The target is a mean nearest-neighbour distance of 2.5517 Å for Mo2TeSe3 (P3m1), to within 0.0009 Å. Runs with PBE+D3(BJ) in VASP at different values of the biaxial strain in the (0001) plane are used to locate it. Only the settings -2.25, -1.5, -0.75 and 0 % were available for the runs.

The initial setting is 0 %, and it gives 2.5624 Å.

With the value too high, the choice of the next setting follows from the fact that stretching a crystal usually moves its atoms apart. Accordingly, -0.75 % is tried next, and it yields 2.5577 Å.

From a straight line through the latest two values, the target falls at roughly -1.71 %. Running the nearest setting, -1.5 %, gives 2.5532 Å.

Going further in the same direction, to -2.25 %, gives 2.5489 Å.

Between -2.25 % and -1.5 % the result passes the target of 2.5517 Å, but neither of these neighbouring settings lands within the tolerance. The best available result is 2.5532 Å, from -1.5 %. Linear interpolation places the target at roughly -1.76 %.

All runs discussed so far are summarized in the following table, listed in the sequence in which they were carried out.

```
strain (%)  mean nearest-neighbour distance (Å)
0                                        2.5624
-0.75                                    2.5577
-1.5                                     2.5532
-2.25                                    2.5489
```